Task: find which of 17 crystals that contain selenium has a minimum direct gap of 1.77 eV, within 0.08 eV. The minimum direct gap is calculated for one candidate at a time, with LAK in VASP. The crystal structures were relaxed beforehand with PBEsol.

Candidates and their known mean atomic mass:

| candidate | structure | mean atomic mass (u) |
|---|---|---|
| MgCd4Te2Se3 | R3m | 96.61 |
| Ga2Se3 | Cc | 75.27 |
| MgCd5SeS5 | P3m1 | 68.80 |
| LiAgSe3C | Cc | 60.62 |
| Cd2Hg6SeS7 | Cm | 108.23 |
| ZnCdSe2 | P-4m2 | 83.93 |
| Zn6Cd2SeS7 | Cm | 57.53 |
| Zn2HgSe2S | I-4m2 | 86.89 |
| Zn4SnSe2S3 | R3m | 63.44 |
| Pb3TeSe2 | Immm | 151.19 |
| Mn2SeS | P-6m2 | 55.23 |
| Mg3Zn3Se5S | P3m1 | 58.00 |
| Zn3Cd3Se5S | P3m1 | 80.02 |
| Pb2TeSe5 | C2/c | 117.11 |
| CdPb3Se4 | R-3m | 131.24 |
| GaInSe2 | I222 | 85.62 |
| MgZn3Cd3Se7 | R3m | 79.32 |

The choice follows a trend seen in earlier results. For crystals that contain selenium, those with a higher mean atomic mass mostly have a smaller minimum direct gap.

We start with Pb3TeSe2. Result: 0.83 eV. Too low. Next is a crystal with a lower mean atomic mass: Pb2TeSe5, at 117.11 u. It gives 0.82 eV. For Pb2TeSe5 the result moved away from the target. The mean atomic mass is a rough guide only. We continue. Being below the target, this points to a lower mean atomic mass, so we try MgZn3Cd3Se7 at 79.32 u. It yields 1.80 eV. This crystal fits the target 1.77 eV. The search ends here, after three runs.